# The biaxial strain in the (001) plane at which CsKH2F4 (I422) attains a specified density

The density of CsKH2F4 (I422) is to be brought to 3.18 g/cm³, within 0.01 g/cm³, by adjusting the biaxial strain in the (001) plane. All runs use r2SCAN in VASP 6.6.1. Calculations are available only at the following settings: -1.5, -0.75, 0, +0.75 and +1.5 %.

The search begins at 0 %, which gives 3.21 g/cm³. At this stage the result is too high. It is known that stretching a crystal usually lowers its density. The search therefore moves to +1.5 %, where the value is 3.15 g/cm³. A straight line through the last two runs reaches the target at about +0.75 %. The nearest available setting, +0.75 %, gives 3.18 g/cm³. This lies within the tolerance, and the search ends here.